The band gap of crystals of space group P-43m: a screening study

Among 9 crystals of space group P-43m, a crystal with a band gap of 1.961 eV, within 0.080 eV, is sought. Each candidate is calculated in turn with HSE06@PBE using GPAW. The calculations used structures previously relaxed with r2SCAN.

The candidates and their known mean atomic mass are as follows.

```
candidate	mean atomic mass (u)
Be4TeSe3	50.07
Sr4Cl5F3	48.73
Al3InSb4	85.35
Zr3HfS8	59.05
Cd4TeSe3	101.77
AlIn3As4	83.89
SiGe7	67.06
Zn3CdSe4	78.05
Y2Mg3As4	61.16
```

The choice of candidates follows a trend seen in earlier results for crystals of space group P-43m, where a higher mean atomic mass mostly goes with a smaller band gap. The search starts with AlIn3As4, which gives 0.831 eV. The value lies below the target, so SiGe7, whose mean atomic mass is lower at 67.06 u, is calculated next. It gives 0.775 eV. The result of SiGe7 did not follow the working rule and moved away from the target. Other factors besides the mean atomic mass are involved, and further candidates are calculated. With the result too low, the search turns to a lower mean atomic mass. Zr3HfS8, with 59.05 u, gives 2.100 eV. A linear estimate based on the last two results points to a mean atomic mass of about 59.89 u, and Y2Mg3As4, the nearest remaining candidate at 61.16 u, yields 1.978 eV. The result agrees with the target of 1.961 eV within the tolerance. The search ends with this crystal.